Among 9 crystals that contain aluminium, I searched for one with an effective hole mass of 0.27 mₑ, to within 0.06 mₑ, calculating candidates one by one with vdW-DF-cx in SIESTA.

For reference, here is the band gap of every candidate from earlier calculations.

```
candidate             band gap (eV)
Al5As4P (R3m)                   1.4
AlInAs2 (R3m)                   0.5
Al2SbAs (P-4m2)                 0.8
LaYScAlO6 (R3)                  4.3
ScAlN2 (R-3m)                   0.8
Al2GaInN4 (P-42m)               2.0
LaAl2BiO6 (P4_2/mcm)            2.8
AlInO3 (R-3c)                   2.0
Sc4AlInN6 (Cm)                  0.8
```

For crystals that contain aluminium, earlier results suggest that the effective hole mass is mostly larger when the band gap is larger. I pick the next candidate with this in mind. My first calculation is for Al2SbAs. The result is 0.19 mₑ. The result is too low. Next is Al5As4P, whose band gap is larger at 1.4 eV, and it gives 0.26 mₑ. The result for Al5As4P is 0.26 mₑ, which meets the target. In total I made two runs.